At which volume per atom does the pressure of V (diamond) come to -1.9 GPa, within a tolerance of 0.9 GPa? Calculations with r2SCAN, carried out in VASP 6.6.1, are used to answer this. Runs were possible at 15.795, 16.513, 16.528, 17.95, 19.385 and 20.103 Å³ only, and the discussion below is confined to these settings.

At 20.103 Å³, the initial calculation yields a value of -5.0 GPa.
At 19.385 Å³, the calculation gives -3.5 GPa. This setting was selected because the preceding value was too low and because a smaller volume means a higher pressure.
From the last two runs, a linear estimate gives about 18.619 Å³. Of the available settings, 17.95 Å³ lies closest, and it yields 0.9 GPa.
It follows that none of the available settings satisfies the criterion. The target of -1.9 GPa lies between the values obtained at 17.95 Å³ and 19.385 Å³, two neighbouring settings, but each deviates by more than the tolerance. The smaller deviation belongs to 19.385 Å³, at -3.5 GPa. By linear interpolation, the target would be reached at approximately 18.863 Å³.